Which of the crystals that contain magnesium has the wanted mean nearest-neighbour distance?

This search covers 13 crystals that contain magnesium. The target is a mean nearest-neighbour distance of 2.135 Å, within 0.050 Å. We run MACE-MPA-0 in MACE 0.3.16 for one candidate at a time.

The mean atomic mass of each candidate is already known. It is listed below.

```
candidate            mean atomic mass (u)
La2MgCdAg4 (P4/mmm)                   106
BaSrMg4Bi4 (P-3m1)                    116
Mg3GaInO6 (R3m)                        32
MgCdSiGeO6 (R3)                        33
MgCd3Se4 (P-43m)                       85
MgZnCd4O6 (P3m1)                       53
BaMg2Sb2 (P-3m1)                       86
Mg4HfTiO8 (C2/m)                       32
MgZnGa2In2O8 (Pm)                      42
Mg3ZnSi2O8 (R-3m)                      23
Na6MgO4 (P6_3mc)                       21
LiMg2Zn (Heusler)                      30
PrMg2Cd (Heusler)                      75
```

Among crystals that contain magnesium, the mean nearest-neighbour distance is mostly larger where the mean atomic mass is higher. This is known from earlier results. We choose candidates with it in mind.

First we calculate Mg4HfTiO8. Its mean nearest-neighbour distance is 2.007 Å.

The value is below the target. So the next crystal should have a higher mean atomic mass. MgZnGa2In2O8 has 42 u, and it gives 2.010 Å.

The result is too low, so we go to a higher mean atomic mass. The next candidate is MgZnCd4O6 (mean atomic mass 53 u). We get 2.103 Å.

This matches the target of 2.135 Å. The search ends here.